## Screening crystals that contain ruthenium for a wanted formation energy

Goal: among 16 crystals that contain ruthenium, find one with a formation energy of -1.611 eV/atom (tolerance 0.070 eV/atom). Each candidate is calculated separately in VASP at the r2SCAN level.

The table below gives the mean nearest-neighbour distance of the candidates as found in earlier calculations.

| candidate | structure | mean nearest-neighbour distance (Å) |
|---|---|---|
| Ta2NbRu3 | P4/mmm | 2.6950 |
| Ru4SiSn3 | R3 | 2.5176 |
| ZrRuN2 | P-6m2 | 2.2228 |
| Ti4Ru2CN | P-3m1 | 2.2399 |
| TiAlRu2 | Heusler | 2.6226 |
| Pt3Ru5 | P-6m2 | 2.6520 |
| Ni2PdRuGe4 | Pm | 2.4033 |
| Ba4TiRuO8 | Cmmm | 2.2004 |
| Ta4Ru3Os | C2 | 2.6890 |
| Al4Co2RhRu | I4/mmm | 2.5030 |
| TaAlRu2 | Heusler | 2.6640 |
| TiRuBi2O6 | R-3m | 2.0488 |
| RuMoGe2 | P2_1 | 2.4699 |
| TiRuWC | P-6m2 | 2.2589 |
| RuW3Mo2 | Amm2 | 2.6751 |
| Al4Pt2Ru2Mo | P3m1 | 2.4906 |

Earlier results for crystals that contain ruthenium show that those with a larger mean nearest-neighbour distance mostly have a higher formation energy. This guides the choice.

1. Starting with Al4Co2RhRu, the formation energy comes out at -0.773 eV/atom.
2. Since the value is too high, a crystal with a smaller mean nearest-neighbour distance is chosen next. This is TiRuWC, with 2.2589 Å, and it gives -0.398 eV/atom.
3. TiRuWC does not fit the trend and moves the value away from the target. The mean nearest-neighbour distance cannot be the whole story. To bring the value down, TiRuBi2O6 is chosen (mean nearest-neighbour distance 2.0488 Å, smaller). Result: -1.639 eV/atom.

This is the crystal that was looked for, so the search stops here.